At which pressure does the volume per atom of Y2CdS4 (spinel) reach 25.122 Å³, within 0.030 Å³? We answer this with r2SCAN+D3(BJ)-ATM calculations in the unnamed code. The calculations are limited to a fixed set of settings, namely 0, 0.5, 1 and 1.5 GPa.

The search begins at 1 GPa, with a result of 24.788 Å³. It is well established that pressure lowers the volume per atom. With the current value too low, the sensible next choice is 0.5 GPa, and it yields 24.959 Å³. A linear estimate from the last two results puts the target near 0.02 GPa. We therefore run at 0 GPa, the closest available setting, and obtain 25.135 Å³. Since this lies within the tolerance, no further runs are needed.